Finding the biaxial strain in the (010) plane at which Si6GeSn (Cm) reaches a target volume per atom

In this protocol the biaxial strain in the (010) plane is varied until the volume per atom of Si6GeSn (Cm), calculated with GFN1-xTB in tblite 0.8.0, matches 23.0 Å³ within 0.1 Å³. Within the present set of calculations, the setting can take only the values -0.8, 0, +0.8 and +1.6 %, and values in between are not accessible.

We begin at 0 %, where the calculation yields 23.3 Å³. As the current result is too high and stretching a crystal usually gives it more volume, the search continues on the side this indicates, with -0.8 %. That run gives 23.0 Å³. The result therefore agrees with the target of 23.0 Å³ within the tolerance, and no further runs are needed.